At which pressure does the mean nearest-neighbour distance of SrPd2As2 (I4/mmm) reach 2.63 Å, within 0.01 Å? Calculations with r2SCAN in VASP answer this. Only the values 0, 2, 4 and 8 GPa can be sampled in the calculations.

The search begins at 0 GPa, which gives 2.72 Å. The value is too high at this point. We moved to 2 GPa, since pressure usually brings the atoms closer together. The new value is 2.69 Å. The value moved toward the target but did not reach it. The next run goes further, to 8 GPa. It gives 2.63 Å. This is within the tolerance of the target. The search ends here.

For reference, every run is listed below in the order it was made.

| pressure (GPa) | mean nearest-neighbour distance (Å) |
|---|---|
| 0 | 2.72 |
| 2 | 2.69 |
| 8 | 2.63 |